Which of 9 crystals of four elements has a volume per atom of 20.600 Å³, within 0.800 Å³? We calculate the volume per atom for one candidate at a time, with r2SCAN in VASP. The mean atomic mass needs no new calculation. The table shows it for each candidate.

\begin{tabular}{lrr}
\hline
candidate & structure & mean atomic mass (u) \\
\hline
Al6CuPt3Rh2 & Cmmm & 84.7 \\
Al4Sb2PN & R3m & 49.6 \\
FeNiPdPt & P2/m & 104.0 \\
TiSi2GeO8 & Imm2 & 25.4 \\
HfTa2Nb2C5 & R-3m & 78.6 \\
Al2Ga4AsP5 & P1 & 46.9 \\
CdPb2Te2Se & P3m1 & 143.5 \\
Y2AlInO6 & R3 & 41.6 \\
SiSn3Se7S & P1 & 80.8 \\
\hline
\end{tabular}

Among crystals of four elements, a higher mean atomic mass mostly goes with a larger volume per atom, as earlier results show. This guides our next pick. The search begins with Al4Sb2PN, at a volume per atom of 21.998 Å³. We need a lower value, so we move to a lower mean atomic mass. Al2Ga4AsP5 has 46.9 u and gives 20.708 Å³. This crystal meets the target. No further calculation is needed.